Calculations with SevenNet-l3i5 in SevenNet are carried out at several settings of biaxial strain in the (001) plane in order to determine where the density of Ni3PtSi2Ge2 (P4mm) reaches 9.216 g/cm³, within 0.010 g/cm³. Calculations are available only at the following settings: -3, -2, -1 and 0 %.

The first run, at 0 %, gives 8.913 g/cm³. At this stage the result is too low. It is known that stretching a crystal usually lowers its density. The search therefore moves to -1 %, where the calculated value is 9.011 g/cm³.

Fitting a straight line to the two most recent runs gives an estimate of about -3.1 %. The nearest setting that can be used is -3 %, where the result is 9.212 g/cm³. This is sufficiently close to 9.216 g/cm³, and the search concludes at this point.